Which of 10 sheets that contain chlorine has an electron affinity of 3.8 eV, within 0.1 eV? The electron affinity is calculated with HSE06@PBE in GPAW 26.7.0, one candidate at a time. All calculations start from structures that had been relaxed with r2SCAN+D3(BJ).

From earlier calculations, the candidates have the following band gaps:

```json
[
  {"candidate": "Mg3ICl5", "form": "single layer", "band gap (eV)": 6.15},
  {"candidate": "YCl3", "form": "2 layers", "band gap (eV)": 6.42},
  {"candidate": "ZnGeCl6", "form": "single layer", "band gap (eV)": 4.05},
  {"candidate": "AlCl3", "form": "3 layers", "band gap (eV)": 6.78},
  {"candidate": "Bi2BrClO2", "form": "2 layers", "band gap (eV)": 3.33},
  {"candidate": "Cd2I3Cl", "form": "single layer", "band gap (eV)": 3.13},
  {"candidate": "Zn3CdCl8", "form": "single layer", "band gap (eV)": 5.74},
  {"candidate": "Cd3Br4Cl2", "form": "single layer", "band gap (eV)": 4.60},
  {"candidate": "MgCd2Cl6", "form": "single layer", "band gap (eV)": 5.55},
  {"candidate": "CdCl2", "form": "parallel, Cl over Cd", "band gap (eV)": 5.09}
]
```

Earlier results hold a useful trend for sheets that contain chlorine. Their electron affinities mostly fall as their band gaps rise, so a larger band gap points to a smaller electron affinity, and this guides the choice.

Starting with Mg3ICl5, the electron affinity comes out as 1.8 eV. This is too low, so the next candidate has a smaller band gap: Bi2BrClO2, at 3.33 eV. It gives 4.6 eV. The linear estimate from the last two results places the target near a band gap of 4.14 eV. The closest candidate left is ZnGeCl6 (4.05 eV), which yields 4.7 eV. Against the rule of thumb, ZnGeCl6 moved the value away from the target. The band gap alone does not decide the outcome. Since the value is too high, MgCd2Cl6 follows, its band gap being larger at 5.55 eV. It yields 3.4 eV. A straight line through the last two points reaches the target at a band gap near 5.09 eV. Closest among the rest is CdCl2, with 5.09 eV, giving 3.8 eV. This crystal is the one sought, and the search ends.